At what biaxial strain in the (100) plane does MgZn2CdO4 (Pm) reach a mean nearest-neighbour distance of 2.0329 Å, within 0.0005 Å? I worked it out with PET-OMat-S calculations in UPET. The only settings I can do runs at are 0, +1, +2 and +3 %.

First I tried 0 %. That gives 2.0253 Å.
At this point the value is too low. Since stretching a crystal usually moves its atoms apart, I moved to +2 %, which gave 2.0329 Å.
That is within the tolerance, so I stopped there.